At which biaxial strain in the (001) plane does CuO (P4_2/mmc) reach a Fermi velocity of 2.936 ×10⁵ m/s, within 0.006 ×10⁵ m/s? This is determined by calculations with PBE+D3(BJ) in Quantum ESPRESSO. Crystal structures were relaxed with PBE before these calculations. Runs exist for 0, +1, +2 and +3 % only. Other settings are not covered.

Run 1: 0 %, result 2.899 ×10⁵ m/s. Result of the first run, at an extreme setting: too low. Settings on one side are therefore excluded, and +2 % is run next. It gives 2.981 ×10⁵ m/s. A straight line through the last two runs reaches the target at about +0.9 %. The nearest available setting is +1 %, which gives 2.939 ×10⁵ m/s. That lies within the tolerance, so no further runs are made.

The following table lists every run described above, in order of execution.

```
strain (%)  mean Fermi velocity (×10⁵ m/s)
0                                    2.899
2                                    2.981
1                                    2.939
```